# Which of the crystals of four elements has the wanted bulk modulus

This search goes through 13 crystals of four elements to find one whose bulk modulus is 276 GPa, within 10 GPa. Candidates are run one at a time with MACE-MPA-0 in MACE 0.3.16.

We start from the volume per atom of the candidates, taken from earlier calculations and collected in the table below.

```
candidate           volume per atom (Å³)
Si11GeSn2C2 (Cm)                    19.1
ScTlTeSe (R3m)                      29.4
Hf5NbC2N4 (P-3m1)                   11.7
Sr2ScTaO6 (Amm2)                    13.8
HfNiSiGe (Pmn2_1)                   15.4
TaNbAsP (Imm2)                      16.5
ZrHf2NbO8 (C222)                    14.2
TaNb3Al4O16 (Immm)                  10.7
Nb4VC2N3 (P-6m2)                    10.8
ZrTiCo4Si4 (C2/m)                   13.3
K2La2Sb2O (Imm2)                    30.2
InNi2CuSb (P3m1)                    16.2
TlBiTeSe (C2/m)                     33.6
```

To choose the next candidate, the workflow relies on earlier results for crystals of four elements: in these, a larger volume per atom mostly comes with a lower bulk modulus.

We start with Nb4VC2N3, which gives 356 GPa.

Since the value is too high, we pick TaNbAsP, whose volume per atom is larger at 16.5 Å³. The calculation gives 201 GPa.

From a straight line through the last two points, the target should lie near a volume per atom of 13.7 Å³. Among the remaining candidates, Sr2ScTaO6 (13.8 Å³) is closest, and it yields 133 GPa.

The result for Sr2ScTaO6 moved away from the target, against the rule of thumb, so the volume per atom is not all that counts. The search goes on. Since the value is too low, we pick Hf5NbC2N4, whose volume per atom is smaller at 11.7 Å³. The calculation gives 280 GPa.

That settles it after four runs: this crystal is the one we were looking for.